For AlCo (CsCl type), we are looking for the share of Co replaced by Ir that gives a density of 8.6 g/cm³ within 0.4 g/cm³. Each run is a MACE-MPA-0 calculation in MACE 0.3.16. For now, the set of settings we can run is limited to 0, 33.3, 66.7 and 100 %.

The first run, at 0 %, gives 6.2 g/cm³. A value that is too low from the very end of the range narrows things down to one side. Our next run therefore used 33.3 %, and it returned 8.7 g/cm³. That is within the tolerance, so the search ends here after two runs.